For PbTiO3 (R3m), the uniaxial stress should reach -2.671 GPa, within 0.400 GPa. The task is to find the strain along [0001] under uniaxial stress at which this happens. Each run is a PBEsol calculation in Quantum ESPRESSO. Runs are possible only at the following settings: -2, -1, +1 and +2 %.

A first run is made at +2 %. It gives 3.165 GPa. So far the result is too high. Since more stretching needs more tensile stress, the next setting should be -1 %. The run with -1 % gives -1.937 GPa.

The last change helped, but the target is still not met. The next setting, -2 %, goes further in the same direction. It gives -3.986 GPa. No setting meets the target of -2.671 GPa. It falls between the results for -2 % and -1 %, which are neighbours. Both results miss the tolerance. The best choice is -1 %, which gives -1.937 GPa. Linear interpolation puts the target at about -1.4 %.

All runs are collected in the following table. They appear in the order in which they were done.

| strain (%) | uniaxial stress (GPa) |
|---|---|
| 2 | 3.165 |
| -1 | -1.937 |
| -2 | -3.986 |